This search covers 11 silicon-doped crystals. The aim is a maximum gap near the Fermi level of 4.0 eV, within 0.1 eV, calculated with PBEsol in Quantum ESPRESSO, one crystal after another.

Earlier calculations supply the distance to the site's neighbours of the candidates. They appear in the following table.

```
candidate,crystal structure,defect,mean distance to neighbours (Å)
SrZn2P2,P-3m1,"Si-doped, cell of 30 atoms",2.4437
BPS4,I-4,"Si-doped, cell of 30 atoms",2.1316
C,diamond,"Si-doped, cell of 54 atoms",1.7257
AlGaInP3,Imm2,"Si-doped, cell of 30 atoms",2.4767
AlGaInN3,P3m1,"Si-doped, cell of 24 atoms",1.8240
ScGaInN3,P3m1,"Si-doped, cell of 24 atoms",2.0282
BN,wurtzite,"Si-doped, cell of 36 atoms",1.7059
GaBP2,P3m1,"Si-doped, cell of 36 atoms",2.2173
BaZrP2O8,P-3m1,"Si-doped, cell of 36 atoms",1.6268
ZrHf3O8,I-42m,"Si-doped, cell of 24 atoms",1.6871
AlBPN,R3m,"Si-doped, cell of 28 atoms",1.9549
```

Within silicon-doped crystals, earlier results show that a larger distance to the site's neighbours mostly means a smaller maximum gap near the Fermi level. The search relies on this rule for these crystals only.

We begin the search at Si-doped SrZn2P2, which yields 0.5 eV. Since the value is too low, we try Si-doped AlGaInN3, which has a smaller distance to the site's neighbours (1.8240 Å). Result: 0.5 eV. That is too low, so we move to a crystal with a smaller distance to the site's neighbours: Si-doped BaZrP2O8, at 1.6268 Å. It gives 4.0 eV. This is the crystal we want, and the search ends.